The target is a mean nearest-neighbour distance of 2.461 Å for Pt2Si (P-62m), within 0.002 Å. The setting to vary is share of Si replaced by Ge. Each run uses PBEsol in Quantum ESPRESSO 7.5. The settings at which a calculation may be performed are restricted to 0, 33.3, 66.7 and 100 %.

Start at 33.3 %. The result is 2.456 Å.

The result falls short of the target. A second run is needed to find the direction. At 100 % the value is 2.484 Å.

One result is above the target, the other below. They come from 33.3 % and 100 %. The next run is at 66.7 %, and it yields 2.461 Å.

The target is 2.461 Å, and this is within the tolerance. We stop here.